Which of the crystals of space group P2 has the wanted band gap?

We search 11 crystals of space group P2 for a band gap of 3.733 eV, within 0.100 eV, calculating one candidate at a time with PBEsol in the unnamed plane-wave code.

Earlier calculations give the formation energy of each candidate:

```
candidate,formation energy (eV/atom)
InSn2,0.0010
HfTiWSi6,-0.5665
SiSn2PbO8,-1.6720
Sc2TaNbO8,-3.2093
NiCu2Ag,0.1422
SnCO4,-1.2206
Mg6CoNi2,-0.0568
Si3SnO8,-2.4031
HfSn3O8,-2.1657
Ta3Mo3C5N,-0.3893
TiSi3Sn2O12,-2.3669
```

For crystals of space group P2, earlier results link a higher formation energy to a smaller band gap in most cases. We let this steer the search. We start with HfSn3O8, whose band gap comes out at 2.243 eV. We need a higher value, so we choose Sc2TaNbO8, with a lower formation energy of −3.2093 eV/atom. Its result is 3.724 eV. This crystal meets the requirement, and we end the search.